Which of 12 crystals of space group R-3m has a Debye temperature of 370.51 K, within 20.00 K? Calculations in VASP 6.6.1 with PBEsol answer this, one candidate after another.

We know the mean atomic mass of each candidate in advance. The table shows these values.

| candidate | mean atomic mass (u) |
|---|---|
| NaNbN2 | 36.0 |
| RbBiS2 | 89.6 |
| Sr3V2O8 | 37.9 |
| Ti2NbB6 | 28.2 |
| CuScO2 | 35.1 |
| CuPt | 129.3 |
| CsInS2 | 78.0 |
| Cu | 63.5 |
| LuTlTe2 | 158.6 |
| K3Cu3As2 | 57.2 |
| SiGe5N8 | 35.9 |
| YGaN2 | 46.7 |

Among crystals of space group R-3m, a higher mean atomic mass mostly goes with a lower Debye temperature. Earlier results show this. We use it to choose the next candidate. The search begins with Sr3V2O8, which gives 395.24 K. The value is too high. We therefore choose a crystal with a higher mean atomic mass. That crystal is YGaN2, with 46.7 u. It gives 389.23 K. This crystal meets the target within the tolerance. No further candidates are needed.